Calculations with PBE+D3 in GPAW 26.7.0 were used to determine the biaxial strain in the (001) plane at which Ga2AsP (P-4m2) attains a density of 4.544 g/cm³, within 0.007 g/cm³. Only the settings 0, +0.75, +1.5 and +2.25 % are accessible in the present set of runs.

Our initial setting of +2.25 % gives 4.491 g/cm³. At this stage the result was too low. It is known that stretching a crystal usually lowers its density, so +1.5 % was chosen next, giving 4.525 g/cm³. A straight line through the last two runs reaches the target at about +1.08 %. The nearest available setting, +0.75 %, gives 4.560 g/cm³. No setting reached the target of 4.544 g/cm³. The neighbouring settings +0.75 % and +1.5 % bracket it, but neither result lies within the tolerance. The closest is +0.75 %, with 4.560 g/cm³, and linear interpolation between the two results places the target at about +1.09 %.